## Search over strain along [11-20] under uniaxial stress for a given transverse strain in ZnS (P6_3mc)

This section looks for the strain along [11-20] under uniaxial stress at which the transverse strain of ZnS (P6_3mc) is 0.9 %, within 0.1 %. All runs use PBEsol in VASP 6.6.1. The accessible settings are limited to -3, -1.5, +1.5 and +3 %, and no intermediate values can be run.

At +3 %, the first run gives −0.9 %. At this stage the value is too low. Given that a crystal that is stretched in one direction usually shrinks across it, +1.5 % is the setting to try next, and it gives −0.5 %. From a linear estimate through the last two runs, the target lies near −3.7 %. The run at −3 %, the closest available, gives 0.9 %. Here the result falls within the tolerance, which concludes the search.